## Screening of crystals that contain carbon by minimum direct gap

Calculations with LDA in GPAW were performed for one candidate at a time, in order to identify among 12 crystals that contain carbon one whose minimum direct gap is 1.228 eV, within 0.100 eV. The structures used had been relaxed beforehand with r2SCAN.

The following table gives the known mean atomic mass of every candidate.

| candidate | structure | mean atomic mass (u) |
|---|---|---|
| CaCO3 | R-3c | 20 |
| Si4SnC5 | P3m1 | 29 |
| Ca3MgC4N8 | R-3m | 19 |
| Si2SnCO8 | Imm2 | 26 |
| ZrSiC2 | P6_3mc | 36 |
| NaAuC2N2 | R-3 | 45 |
| MgAg2C2O6 | R-3 | 33 |
| KAsCO | R3m | 36 |
| SrMgC4 | Cmmm | 27 |
| Si7C | I-42m | 26 |
| HfSiC2 | Pmc2_1 | 58 |
| HfSi5C6 | P3m1 | 33 |

For crystals that contain carbon, earlier results indicate that the minimum direct gap is mostly smaller where the mean atomic mass is higher. This was taken into account when the candidates were chosen.

The search was begun with KAsCO, for which 2.849 eV was obtained. A crystal with a higher mean atomic mass was needed after this high value, and NaAuC2N2, at 45 u, was calculated, giving 1.305 eV. This crystal is thus the one that was looked for, and no further candidates were calculated.